Using PBEsol in SIESTA 5.4.2, the net spin moment per atom of 10 crystals that contain vanadium is calculated one candidate at a time until one lies within 0.01 μB of 0.66 μB. The structures used here had been relaxed with PBE+D3(BJ) in a previous step. The density of states near the Fermi level of each candidate, known from earlier calculations, is listed below.

```
candidate,DOS within 0.2 eV of the Fermi level (states/eV per atom)
VClO (Pmmn),0.8
ZrHfVSe6 (P3m1),0.3
VMoS4 (P-6m2),0.3
VWS4 (P-6m2),0.4
V2Se3S (P3m1),0.4
ZrHfVTe6 (P3m1),0.5
VSnTe4 (P3m1),0.7
VSn2Se4S2 (C2/m),0.6
VSn2Se2S4 (P3m1),0.3
VSnSe4 (P2/m),0.6
```

The choice is guided by earlier results for crystals that contain vanadium, in which a higher density of states near the Fermi level mostly coincides with a larger net spin moment per atom. A first calculation for V2Se3S gives 0.27 μB. This lies below the target. With its higher density of states near the Fermi level of 0.8 states/eV per atom, VClO is calculated next and gives 0.67 μB. This crystal satisfies the tolerance and is the one looked for, and the search concludes after two runs.